### Dependence of the volume per atom of Na2WO4 (spinel) on the strain along [111] under uniaxial stress and choice of a working point

Target: a volume per atom of 14.33 Å³ for Na2WO4 (spinel), within 0.01 Å³, reached by adjusting the strain along [111] under uniaxial stress. Method: CHGNet 0.3.0, in the chgnet package. We can perform runs at -4.5, -3, -1.5 and 0 %, but at no other settings.

At -3 %, the starting point, the calculation gives 14.17 Å³. The value so far is too low. Since stretching a crystal usually gives it more volume, the next run moves to -1.5 %, which gives 14.25 Å³. From the last two results a linear estimate of 0.0 % follows. The nearest available setting to this is 0 %, which gives 14.33 Å³. That is within the tolerance, and no further run is needed.